Looking through crystals that contain calcium for the right effective hole mass

Which of these 10 crystals that contain calcium has an effective hole mass of 0.616 mₑ, within 0.020 mₑ? I calculated the effective hole mass one candidate at a time with LDA in PySCF. The geometries used here were relaxed with PBEsol first. Earlier calculations give the band gap of every candidate, listed below.

| candidate | band gap (eV) |
|---|---|
| Ca4TeS3 (Pm-3m) | 1.884 |
| CaSe (rock salt) | 1.900 |
| Ca2TeS (P4/mmm) | 1.585 |
| Ca4SO3 (Pm-3m) | 2.680 |
| Ca4Te3S (Pm-3m) | 1.503 |
| CaS (rock salt) | 2.163 |
| CaTe (rock salt) | 1.368 |
| Sr3CaSe4 (Pm-3m) | 2.147 |
| CaF2 (fluorite) | 7.037 |
| Ca2AlSbO6 (Fm-3m) | 2.388 |

Guide for the choice: in earlier results for crystals that contain calcium, those with a larger band gap mostly also have a larger effective hole mass. Ca2AlSbO6 goes first and comes out at 0.933 mₑ. Too high. Going to a smaller band gap, I picked CaTe (1.368 eV), which gives 0.289 mₑ. The last two results, joined by a straight line, point to a band gap of about 1.886 eV. Among the candidates left, Ca4TeS3 is nearest, with 1.884 eV, and gives 0.372 mₑ. Too low. Going to a larger band gap, I picked CaS (2.163 eV), which gives 0.450 mₑ. Nothing found after four runs. The goal was 0.616 mₑ, and the results point to a band gap somewhere between 2.163 eV and 2.388 eV. No candidate left to try sits in that range. The nearest value came from CaS, with 0.450 mₑ.